The question was at which biaxial strain in the (010) plane the density of V2HgP4O14 (P-1) would come to 4.25 g/cm³, with a tolerance of 0.01 g/cm³. Calculations with r2SCAN in VASP were used to answer it. Runs could be carried out only at -3, -2, -1 and 0 %.

A first run was made at 0 %. It gave 4.18 g/cm³. So far the value had been too low. It is established that stretching a crystal usually lowers its density, so -1 % was chosen for the next run, and it gave 4.25 g/cm³. With this result inside the tolerance, the search was complete after two runs.